The task is to find which of 14 crystals of two elements has a band gap of 8.288 eV, within 0.200 eV. The band gap is calculated with HSEsol in VASP 6.6.1, one candidate at a time. A word on the structures: they were relaxed with PBEsol before the calculations reported here.

The mean atomic mass is already known for all candidates. It is listed in the following table.

```
candidate          mean atomic mass (u)
SnO2 (P4_2/mnm)                      50
ZnSe (wurtzite)                      72
MgSe (rock salt)                     52
CO2 (P3_221)                         15
GdO (zinc blende)                    87
AgO (P4_2/mmc)                       62
WTe2 (Pa-3)                         146
NbN (I4_1md)                         53
SnO2 (I4_1/amd)                      50
PbS (P4_2/mmc)                      120
Ga2O3 (R-3c)                         37
GaP (wurtzite)                       50
AlN (NiAs type)                      20
HfO2 (P2_1/c)                        70
```

In earlier results for crystals of two elements, the crystals whose mean atomic mass is higher mostly have a band gap that is smaller. This trend guides the choice.

The first candidate is PbS, whose band gap comes out as 0.000 eV. Since the value is too low, the next candidate is CO2, with a lower mean atomic mass of 15 u. Its result is 8.332 eV. This crystal is therefore the one we were looking for.